## The biaxial strain in the (10-10) plane at which Cd2Hg2SeS3 (P3m1) reaches the in-plane stress I was after

Using PBE in the unnamed code, I looked for the biaxial strain in the (10-10) plane at which the in-plane stress of Cd2Hg2SeS3 (P3m1) equals -0.61 GPa to within 0.10 GPa. The settings available to me were limited to -2, -1, +1 and +2 %.

The first calculation, at -2 %, comes out at -1.37 GPa.

So far the value was too low. It is well established that more stretching needs more tensile stress, so the next setting to try was -1 %, and it gave -0.68 GPa.

That is close enough to the target of -0.61 GPa, so the search ends after two runs.